This problem asks for the share of B replaced by Al that brings the volume per atom of B2AsP (P-4m2) to 16.654 Å³, within 0.900 Å³. Each run is a PBEsol calculation in the unnamed code. Calculations can be carried out only at the following settings: 0, 25, 75 and 100 %.

Starting at 25 %, the calculation gives 14.568 Å³. This value is too low. Since a single run does not show in which direction to move, a second run is made at 100 %. It gives 21.609 Å³.

The runs at 25 % and 100 % lie on either side of the target. The next run, at 75 %, gives 19.019 Å³. Since 25 % and 75 % are adjacent settings whose results enclose the target of 16.654 Å³, and neither lies within the tolerance, no suitable setting exists. The best available is 25 %, giving 14.568 Å³. A linear estimate between the two results puts the target at about 48 %.